### Adjusting biaxial strain in the (0001) plane to reach a chosen volume per atom in HfVCN (R3m)

The volume per atom of HfVCN (R3m) should come to 10.40 Å³ (tolerance 0.01 Å³). The biaxial strain in the (0001) plane is varied, and each setting is calculated with SevenNet-l3i5 in SevenNet 0.13.0. The available settings are -1.5, -1, -0.5 and 0 %, and no others can be run.

At 0 % the result is 10.46 Å³.

So far the value is too high. Known from physics: stretching a crystal usually gives it more volume. Next run uses -0.5 % and gives 10.40 Å³. Target reached, and the search ends after two runs.